We want the density of YTaO4 (P-4m2) to be 8.41 g/cm³, within 0.01 g/cm³. The question is which pressure gives this. Calculations with PBEsol in VASP 6.6.1 answer it. Calculations are available only at 0, 1.5, 3, 4.5 and 6 GPa.

The first run is at 0 GPa. It gives 8.22 g/cm³. We have a value that is too low. It is known that pressure raises the density. This points to 1.5 GPa as the next setting. That run gives 8.28 g/cm³. The last two runs define a straight line. On it, the target lies at roughly 4.8 GPa. The closest setting we can use is 4.5 GPa, which gives 8.41 g/cm³. The result lies within the tolerance. We are done after three runs.

The next table sums up every run described above. The order is the order of the runs.

\begin{tabular}{lr}
\hline
pressure (GPa) & density (g/cm³) \\
\hline
0 & 8.22 \\
1.5 & 8.28 \\
4.5 & 8.41 \\
\hline
\end{tabular}